## On locating a prescribed mean nearest-neighbour distance among crystals that contain oxygen

The following question is considered: which of 13 crystals that contain oxygen has a mean nearest-neighbour distance of 2.25 Å, within 0.02 Å? The mean nearest-neighbour distance is obtained with PBE in Quantum ESPRESSO, one candidate after another.

Values of the mean atomic mass, known beforehand for every candidate, are collected in the following table.

```
candidate,structure,mean atomic mass (u)
ZrSiO4,F-43m,30.55
TiNbO4,P-4m2,34.13
MgZrTa2O8,Cm,50.45
KAsO2,R-3m,36.50
TiIn2MoO6,P4/mmm,46.95
Sr2TiSnO6,P4/mbm,43.78
BaSrSeO,P4/mmm,79.98
Li2ZnSiGeO6,P2,25.09
CrGa2O4,spinel,36.49
LiAlPb2O6,P4/mmm,54.43
Al2SiO5,C2/c,20.26
ZnSiO3,C2/m,28.29
Li8ZrO6,R-3,16.18
```

The choice is guided by a trend seen in earlier results for crystals that contain oxygen: among them, a higher mean atomic mass mostly goes with a larger mean nearest-neighbour distance.

For the first candidate, Al2SiO5, the calculation gives 1.80 Å. This result is too low, so a crystal with a higher mean atomic mass is taken next: Sr2TiSnO6, with a mean atomic mass of 43.78 u. It gives 2.13 Å. From a straight line through the two most recent results, a mean atomic mass of about 52.33 u is expected to meet the target. The next candidate is MgZrTa2O8, whose mean atomic mass of 50.45 u comes closest, and the result is 1.95 Å. The result for MgZrTa2O8 moved away from the target, contrary to the rule of thumb, so the mean atomic mass evidently does not account for everything. The search is continued. A crystal with a higher mean atomic mass is needed because the last value is too low. The choice falls on LiAlPb2O6 (mean atomic mass 54.43 u), which gives 2.26 Å. The result lies within the tolerance of the target, so this is the crystal that was looked for, and the search is concluded after four runs.